Band gap of MgTe (P4_2/mnm) as a function of pressure

The target is a band gap of 2.71 eV for MgTe (P4_2/mnm), within 0.01 eV. The setting to vary is the pressure. Each run uses sX-LDA in VASP 6.6.1. The crystal structures were relaxed beforehand with a different method, r2SCAN. Runs are possible only at 0, 0.5, 1 and 1.5 GPa.

First run: 0 GPa. Result: 2.65 eV. The first run sat at an end of the range. Its value was too low. So only the settings on one side are left. We try 0.5 GPa next and get 2.71 eV. The result is close enough to 2.71 eV. The search ends after two runs.